# Crystals that contain niobium: identification of a crystal with a specified formation energy

The search covers 11 crystals that contain niobium, with the aim of finding a formation energy of -3.2693 eV/atom (tolerance 0.0800 eV/atom). Candidates were calculated one after another with r2SCAN in VASP 6.6.1.

The following table lists the known mean atomic mass of each candidate.

```
candidate   structure  mean atomic mass (u)
Nb3RuO8           R-3                    42
NbMo3C2N2        P3m1                    54
Ta2NbCN2         Amm2                    82
NbWSi4           Amm2                    65
TiNb2CN2           Pm                    46
Ti3NbO8          C2/m                    30
TaNbW2          F-43m                   160
Zr3NbC2N2        R-3m                    52
ZrNb2N3          P2/m                    53
NbVC2             P-6                    42
Nb3Mo3C2N4      P-3m1                    54
```

Among crystals that contain niobium, a higher mean atomic mass has mostly gone with a higher formation energy in earlier results, and the selection was made accordingly.

The calculation for NbMo3C2N2, taken first, yields -0.4672 eV/atom. This is above the target, so a crystal with a lower mean atomic mass was chosen next: Ti3NbO8, whose mean atomic mass is 30 u. It gives -3.2306 eV/atom. With -3.2306 eV/atom, Ti3NbO8 satisfies the target of -3.2693 eV/atom. In total, two runs were made.